We look for the strain along [100] under uniaxial stress that brings the volume per atom of HfTiB2 (Pmc2_1) to 11.979 Å³, allowing a tolerance of 0.020 Å³. The calculations use PET-MAD-S 1.6 in UPET 0.3.1. Calculations are available only at -2, -1, 0, +1 and +2 %, so the answer has to be one of these settings.

The first run, at -2 %, gives 11.625 Å³. At present the result is too low. We know that stretching a crystal usually gives it more volume, and this points towards -1 %. That setting gives 11.712 Å³. Drawing a straight line through the last two results, we expect the target near +2.1 %. We therefore run at +2 %, the closest available setting, and obtain 11.973 Å³. We stop here, since 11.973 Å³ at +2 % lies within the tolerance. This took three runs.